Here we're looking for the biaxial strain in the (100) plane that gives WMo3N2 (Imm2) a density of 11.42 g/cm³, within 0.03 g/cm³. The calculations are done with PBE in VASP 6.6.1. The runs are limited to -1.6, -0.8, 0, +0.8 and +1.6 %, with nothing in between.

Starting at 0 %, we get 11.28 g/cm³.

We know that stretching a crystal usually lowers its density. With the current value too low, the sensible next step is -0.8 %, and that gives 11.41 g/cm³. That's within the tolerance of the target, so we can stop here.